The target was a formation energy of -0.670 eV/atom, with a tolerance of 0.100 eV/atom, and the candidates were 11 crystals that contain hafnium. Each run used MACE-MPA-0 in MACE 0.3.16 and covered a single candidate.

Earlier calculations had given the mean nearest-neighbour distance for every candidate. These values are collected in the following table.

| candidate | structure | mean nearest-neighbour distance (Å) |
|---|---|---|
| HfTaNb2C4 | P4/mmm | 2.26 |
| HfSn2Pb3O9 | Cmmm | 2.20 |
| HfVNi6 | P-6m2 | 2.52 |
| MgHfO3 | R3m | 2.01 |
| HfSiO4 | P-3m1 | 1.75 |
| ZrHfTi2Cr2N6 | C2 | 2.09 |
| Hf3MoSi4 | Pm | 2.53 |
| SrHfO3 | R-3c | 2.18 |
| HfCo6Ge6 | P6/mmm | 2.44 |
| HfTiNi6 | P-6m2 | 2.52 |
| HfWS8 | P422 | 2.32 |

For crystals that contain hafnium, earlier results indicated that a larger mean nearest-neighbour distance mostly went with a higher formation energy. We used this to choose among the candidates.

For the first candidate, HfWS8, the calculation gave -0.522 eV/atom. The last value exceeded the target, so HfSn2Pb3O9, with its smaller mean nearest-neighbour distance of 2.20 Å, was calculated next, giving -1.909 eV/atom. From the last two results, a linear estimate gave a mean nearest-neighbour distance of about 2.31 Å. Of those not yet calculated, HfTaNb2C4 was nearest at 2.26 Å. It gave -0.713 eV/atom. With the value inside the tolerance around the target of -0.670 eV/atom, this crystal was the answer, found after three runs.